### Minimum direct gap of crystals of four elements: search for a target value

Which of 11 crystals of four elements has a minimum direct gap of 2.653 eV, within 0.020 eV? The minimum direct gap is calculated with PBE0@PBE in GPAW, one candidate at a time. Geometries were taken from a prior relaxation with r2SCAN+D3(BJ).

Below, each candidate is listed with its known mean atomic mass.

| candidate | structure | mean atomic mass (u) |
|---|---|---|
| WMo3Se2S6 | Cm | 68.5 |
| WMoSe2S2 | Cm | 83.6 |
| W4TeSe4S3 | Cm | 106.3 |
| ZnCdBr2Cl2 | Cm | 68.1 |
| GaIn3TeSe3 | Pm | 97.3 |
| Pt2SnSe3S3 | P3m1 | 93.6 |
| ZrSn2Se3S3 | Cm | 73.5 |
| WMo3Se4S4 | P3m1 | 76.3 |
| AlB4As2N3 | Cm | 26.2 |
| Mo4Te3SeS4 | Pm | 81.2 |
| SiSnSe3S | P3m1 | 69.3 |

The choice among crystals of four elements is guided by earlier results. Within crystals of four elements, a higher mean atomic mass mostly comes with a smaller minimum direct gap.

1. The first candidate is ZrSn2Se3S3, with a minimum direct gap of 2.138 eV.
2. The result falls short of the target. ZnCdBr2Cl2, whose mean atomic mass is lower at 68.1 u, follows and gives 5.289 eV.
3. By a straight line through the two latest results, the target lies near a mean atomic mass of 72.6 u. The nearest remaining candidate is SiSnSe3S, with 69.3 u, which gives 2.406 eV.
4. Since the value is below the target, WMo3Se2S6 is chosen for its lower mean atomic mass of 68.5 u. Its result is 2.672 eV.

The crystal matches the target of 2.653 eV. The search ends after four runs.